The question here concerns HfFe2 (P6_3/mmc): for what biaxial strain in the (0001) plane is its volume per atom equal to 13.32 Å³, within 0.03 Å³? I address it with PBEsol, as implemented in VASP. Calculations are available only at the following settings: -2, -1, 0, +1 and +2 %.

At 0 %, the starting point, the result is 13.49 Å³. The search has so far produced a value that is too high. As stretching a crystal usually gives it more volume, the setting to try next is −2 %. Its result is 13.16 Å³. From the last two runs, a linear estimate puts the target at roughly −1.0 %. At −1 %, the nearest available setting, the result is 13.33 Å³. That is close enough to 13.32 Å³, and the search is complete.